The task: find the strain along [0001] under uniaxial stress that gives V2GaN (P6_3/mmc) a uniaxial stress of -2.272 GPa, within 0.400 GPa. We use PBEsol in SIESTA 5.4.2. Only the settings -2, -1, +1 and +2 % are available for a run, and the search stays within them.

The search begins at -2 %, which gives -4.242 GPa.

The current result is too low. Since more stretching needs more tensile stress, the next run moves to -1 %, which gives -2.160 GPa.

This lies within the tolerance, so the search stops after two runs.

An interpolation between the runs places exactly -2.272 GPa at about -1.05 %.